# Strain along [0001] under uniaxial stress as a control on the density of Si7GeC8 (P3m1)

The study seeks the strain along [0001] under uniaxial stress at which Si7GeC8 (P3m1) has a density of 3.61 g/cm³, within 0.01 g/cm³. We run r2SCAN+rVV10 in VASP to find it. Runs are available at -1, 0, +1 and +2 % and at no other setting.

A first calculation at -1 % gives 3.64 g/cm³. It is known that stretching a crystal usually lowers its density. As the present result is too high, the search continues with 0 % and finds 3.61 g/cm³. That meets the target of 3.61 g/cm³ within the tolerance, and the search stops after two runs.